# Control of lattice parameter c in Ga3BP2N2 (P3m1) by pressure

At which pressure does the lattice parameter c of Ga3BP2N2 (P3m1) reach 11.25 Å, within 0.01 Å? This is answered by calculations with PBEsol in VASP 6.6.1. The setting can take only the values 0, 3, 6, 9 and 12 GPa, and each run uses one of these.

A first calculation at 0 GPa gives 11.34 Å.
The value so far is too high. Since pressure usually shortens the lattice parameters, the next setting is 3 GPa, which gives 11.29 Å.
A linear estimate gives about 5.4 GPa. The next run uses the nearest available setting, 6 GPa, and yields 11.25 Å.
The target is reached within the tolerance after three runs, and the search ends here.